### Matching a desired bulk modulus within a set of crystals that contain platinum

Our question is which of 16 crystals that contain platinum has a bulk modulus equal to 189.62 GPa, within a tolerance of 7.00 GPa. We answer it by calculating one candidate at a time, with PBEsol in VASP 6.6.1.

The following table gives the formation energy for every candidate. These values were obtained in earlier calculations.

```
candidate      structure  formation energy (eV/atom)
HfPtSi      half-Heusler                      -1.055
NbPtSi      half-Heusler                      -0.425
AgPt3         Cu3Au type                       0.026
NiPtSiGe            Pmm2                      -0.411
LiGa2Pt          Heusler                      -0.640
PtSnTe4             P2/m                      -0.172
LiInPtSn           F-43m                      -0.467
Al4Ni3Pt           Im-3m                      -0.731
Ti2NiPtGe2           R3m                      -0.797
Pt3Pb         Cu3Au type                      -0.082
Ga2FePt           P4/mmm                      -0.356
InPtSn              Pmmn                      -0.504
Cs2PtS2             Immm                      -0.968
Cs2PtBr6           Fm-3m                      -1.219
Au3Pt         Cu3Au type                       0.038
AlCuPt2            I-4m2                      -0.550
```

Within crystals that contain platinum, earlier results show that the bulk modulus is mostly higher when the formation energy is higher. This observation guides the choice that follows.

1. Our starting candidate is Al4Ni3Pt, whose bulk modulus is found to be 179.09 GPa.
2. This is too low, so we next choose a crystal with a higher formation energy: LiGa2Pt, whose formation energy is -0.640 eV/atom. It gives 118.88 GPa.
3. The result for LiGa2Pt has moved away from the target, contrary to the rule of thumb. This shows that the formation energy is not the only factor that matters. We are below the target, so we look for a higher formation energy. The choice falls on Ga2FePt, with -0.356 eV/atom, which gives 192.28 GPa.

Its value matches the target of 189.62 GPa within the tolerance, so this crystal is the one we sought.